Worked example: which of the crystals that contain arsenic has the wanted maximum zone-centre phonon frequency without LO shift

There are 10 candidates, all of them crystals that contain arsenic. We want one with a maximum zone-centre phonon frequency without LO shift of 250 cm⁻¹, accurate to 9 cm⁻¹. The calculations use PBE, run in VASP 6.6.1. For all candidates, the mean atomic mass is known in advance. The values are as follows.

| candidate | mean atomic mass (u) |
|---|---|
| Al2GaSb2As (Pm) | 74 |
| Ga3SbAs2 (P3m1) | 80 |
| Ga3InSb2As2 (Cmm2) | 90 |
| AlAuAsI (R3m) | 106 |
| LiScAs2O7 (C2) | 29 |
| GaSbAs2 (P-4m2) | 85 |
| Ca2Li2SbAs (P4mm) | 48 |
| Al3GaAs2P2 (Pm) | 45 |
| Ca3GeAs (Pm-3m) | 54 |
| Al8AsP7 (Pmm2) | 32 |

For crystals that contain arsenic, earlier results link the mean atomic mass to the maximum zone-centre phonon frequency without LO shift. A higher mean atomic mass mostly comes with a lower maximum zone-centre phonon frequency without LO shift. The search follows this trend.

1. The first candidate is Ga3InSb2As2. Its maximum zone-centre phonon frequency without LO shift comes out as 218 cm⁻¹.
2. This is too low. So we choose a crystal with a lower mean atomic mass: GaSbAs2, with 85 u. It gives 203 cm⁻¹.
3. For GaSbAs2, the value went the wrong way. So the mean atomic mass does not fully determine the outcome. The search goes on. We are below the target. We therefore move to a lower mean atomic mass. The candidate Ga3SbAs2 has 80 u and gives 247 cm⁻¹.

This is within the tolerance. So this crystal is the one we were looking for.